### Selecting from crystals of space group R32 by formation energy

Among 10 crystals of space group R32, we look for a formation energy of −1.0464 eV/atom within 0.0800 eV/atom, computing each candidate with SevenNet-0 in SevenNet. The table below lists the volume per atom of each candidate from earlier calculations.

```
candidate    volume per atom (Å³)
TaNbH2O6                     9.12
SnSiO3                      11.04
LaScAl2O6                   10.50
MgTiO3                      10.48
GaInO3                      11.62
NaLiNb2S6                   21.05
Ba2Au3Sb3O8                 17.02
Ti2NbPbO6                   11.79
CeSc2PbO6                   13.53
Sr2Au3Sb3O8                 16.09
```

For crystals of space group R32, earlier results link a larger volume per atom with a higher formation energy in most cases. The next choice relies on this. The first candidate is MgTiO3, and its formation energy comes out as −2.9551 eV/atom. This is too low, so we take a crystal with a larger volume per atom next: Ba2Au3Sb3O8, whose volume per atom is 17.02 Å³. It gives −1.0585 eV/atom. This crystal matches the target of −1.0464 eV/atom, and the search stops after two runs.